**Biaxial strain in the (010) plane as a means of adjusting the in-plane stress of Si7Ge (Cm)**

Calculations with MACE-MPA-0 in MACE 0.3.16 were used to find the biaxial strain in the (010) plane at which Si7Ge (Cm) has an in-plane stress of -2.97 GPa, within 0.30 GPa. No setting other than -1.6, -0.8, +0.8 and +1.6 % is accessible to the calculations.

The first run, at -0.8 %, gave -1.45 GPa.

So far the result is too high. It is known that more stretching needs more tensile stress. The search therefore moves to -1.6 %. There the value is -2.94 GPa.

This lies within the tolerance of the target value. No further runs are needed.